Searching crystals that contain zinc for a wanted Young's modulus

Among 11 crystals that contain zinc, we are looking for one whose Young's modulus is 210.3 GPa, to within 6.0 GPa. Each candidate is calculated in turn with r2SCAN+D3(BJ) in the unnamed code.

Earlier calculations give us a starting point: the mean nearest-neighbour distance of each candidate, shown in the table below.

```
candidate             mean nearest-neighbour distance (Å)
SrZnSO (Cmcm)                                        2.23
Zn3Hg3Te2Se3S (P31m)                                 2.49
Zn2Cd4TeS5 (P3m1)                                    2.45
ZnS (P6_222)                                         2.36
NaScZn4N4 (P2/m)                                     2.06
ZnSn2O3 (P2_1/m)                                     2.06
ScZnGaO4 (Imma)                                      2.00
Zn3Hg3TeSe3S2 (P31m)                                 2.47
ZnHgSeS (R3m)                                        2.44
Zn3CdS4 (P-43m)                                      2.36
ScZn2Ga3O8 (R-3m)                                    1.98
```

We can use what earlier results tell us about crystals that contain zinc. In these, the ones with a larger mean nearest-neighbour distance mostly have a lower Young's modulus, and this steers the search. Starting with ZnHgSeS, we find a Young's modulus of 54.2 GPa. Too low. The next candidate should have a smaller mean nearest-neighbour distance, so we pick ScZn2Ga3O8, with 1.98 Å, and get 213.7 GPa. This is the crystal we were looking for.